### Searching crystals of space group P1 for a given shear modulus

To find which of 12 crystals of space group P1 reaches a shear modulus of 16.2 GPa (within 2.0 GPa), I calculated candidates one after the other using SevenNet-l3i5+D3(BJ) in SevenNet.

I have listed the mean nearest-neighbour distance for every candidate below, as known from earlier calculations.

| candidate | mean nearest-neighbour distance (Å) |
|---|---|
| AlInPO5 | 1.687 |
| GeSnSe2S2 | 2.326 |
| YTaBr7F | 2.434 |
| ZrSi3Sn2O12 | 1.718 |
| ZrHfSi2N4O2 | 1.777 |
| Si2GeSnO8 | 1.700 |
| YTaIBr7 | 2.581 |
| ZrHf3O8 | 2.082 |
| YTaBr7Cl | 2.537 |
| Al5GaIn2Sb4As4 | 2.533 |
| HfTi3Se8 | 2.536 |
| Bi4Sb4Te10SeS | 2.954 |

Earlier results for crystals of space group P1 show that those with a larger mean nearest-neighbour distance mostly have a lower shear modulus, so I used that to guide the choice.

I started with AlInPO5, which gave 40.7 GPa. Too high, so I picked ZrHf3O8, whose mean nearest-neighbour distance of 2.082 Å is larger. Its result was 91.4 GPa. That moved away from the target. So for ZrHf3O8 the mean nearest-neighbour distance alone doesn't decide it. Since the result was too high, I moved to a crystal with a larger mean nearest-neighbour distance, Bi4Sb4Te10SeS (2.954 Å), and got 15.5 GPa. That puts it within the tolerance, so I stopped the search with this crystal.